Problem: at which biaxial strain in the (0001) plane does the in-plane stress of Pt4Bi7Sb (R3) reach 1.58 GPa, within 0.20 GPa? Calculations with PBEsol in VASP 6.6.1 answer this. At settings other than -1.6, -0.8, +0.8 and +1.6 %, no runs are possible.

The first run, at −1.6 %, gives −2.15 GPa. The value so far is too low. Since more stretching needs more tensile stress, the next setting is −0.8 %, which gives −0.97 GPa. A straight line through the last two runs reaches the target at about +0.93 %. The nearest available setting is +0.8 %, which gives 0.84 GPa. By a linear estimate from the last two runs, the target lies near +1.45 %. The closest setting available, +1.6 %, gives 1.62 GPa. Since this lies within the tolerance of the target value, no further runs are needed.